Calculations with PBE+D3(BJ) in VASP 6.6.1 serve to determine the biaxial strain in the (0001) plane at which WMoS4 (P-6m2) reaches a density of 6.7 g/cm³, within 0.1 g/cm³. Calculations can be carried out only at the following settings: -3, -1.5, 0, +1.5 and +3 %.

Starting at -3 %, the result is 6.9 g/cm³.

So far the result is too high, and stretching a crystal usually lowers its density. This points to -1.5 % as the next setting, which yields 6.7 g/cm³. This is within the tolerance of the target, and the search ends.